Calculations at the RPBE level in SIESTA are used here to find, one by one, which of 8 crystals of space group Cmmm has a density of states near the Fermi level of 0.505 states/eV per atom, within 0.050 states/eV per atom.

Each candidate's mean nearest-neighbour distance, taken from earlier calculations, appears in the following table.

```
candidate  mean nearest-neighbour distance (Å)
Co3Ir                                    2.583
VCrO4                                    1.926
TiVO4                                    1.947
Al2Mo                                    2.636
Co3Ru                                    2.557
HfWO4                                    2.057
NbCrO4                                   2.005
TaCrO4                                   2.002
```

Guiding the choice is a rule from earlier results for crystals of space group Cmmm: a larger mean nearest-neighbour distance mostly comes with a higher density of states near the Fermi level.

For the first candidate, HfWO4, the density of states near the Fermi level comes out at 0.794 states/eV per atom.

Too high. Next is TiVO4, whose mean nearest-neighbour distance of 1.947 Å is smaller, with a result of 0.525 states/eV per atom.

That matches 0.505 states/eV per atom closely enough, so the search stops after two runs.